Choice of strain along [010] under uniaxial stress for a target minimum direct gap in ZrHfTi2O8 (C222)

For ZrHfTi2O8 (C222), the minimum direct gap is to be brought to 2.77 eV, within 0.01 eV, by choice of strain along [010] under uniaxial stress. Each run is a calculation with r2SCAN in VASP. The calculations are restricted to the settings -3, -1.5, 0, +1.5 and +3 %.

At 0 %, the first run yields 2.65 eV. Since the value is below the target and one run gives no direction, the next run is at −1.5 %. The result is 2.60 eV.

Fitting a straight line to the last two runs gives roughly +3.6 %. The closest setting is +3 %, where the value is 2.76 eV. The result lies within the tolerance, and the search stops here, after three runs.